Using PBEsol in SIESTA 5.4.2, we search for the biaxial strain in the (001) plane that brings the density of ZrTiSi2Ge2 (F222) to 5.74 g/cm³, accepting any result within 0.01 g/cm³. Only the settings -1.5, -0.75, 0, +0.75 and +1.5 % are available for runs.

At 0 %, the starting point, the result is 5.89 g/cm³.

Our current value was too high. Physics helps here: stretching a crystal usually lowers its density. That fixes the side of the next setting, +1.5 %, and the run there gave 5.74 g/cm³. This result is inside the tolerance, so the search is complete.